Among 12 crystals of four elements, we seek one with a minimum direct gap of 1.609 eV ± 0.100 eV, computing candidates in turn with LDA using GPAW. All crystal structures had been relaxed with r2SCAN prior to these calculations.

For guidance, the mean atomic mass of each candidate is listed:

| candidate | structure | mean atomic mass (u) |
|---|---|---|
| MgZn7Se2S6 | P3m1 | 52.0 |
| HfSi3Ge2N8 | C2 | 37.1 |
| NbCu3Se2S2 | Cmm2 | 63.2 |
| Al4Ga2AsP5 | Cm | 39.8 |
| KAs4ClO6 | P6/mmm | 39.2 |
| TaNbIn2O8 | P2 | 52.6 |
| FeSbO2F2 | C2/c | 41.3 |
| Zn3Pb3Te5S | P3m1 | 124.0 |
| ZrSiGeO6 | P2 | 32.0 |
| ZrSi2GeO8 | C2 | 29.0 |
| Ba2LaNbO6 | C2/m | 60.2 |
| SrAgSCl | P4/nmm | 65.8 |

Guided by earlier results, in which crystals of four elements with a higher mean atomic mass mostly show a smaller minimum direct gap, the search proceeds accordingly. The first candidate, FeSbO2F2, gives 0.397 eV. The result falls short of the target. Next is ZrSiGeO6, with a lower mean atomic mass of 32.0 u, which yields 4.540 eV. From a straight line through the last two points, the target lies at a mean atomic mass near 38.6 u. We calculate KAs4ClO6 (39.2 u) and obtain 3.272 eV. Too high. A higher mean atomic mass is needed, so Al4Ga2AsP5 (mean atomic mass 39.8 u) is calculated, giving 1.561 eV. This crystal meets the target of 1.609 eV, ending the search after four runs.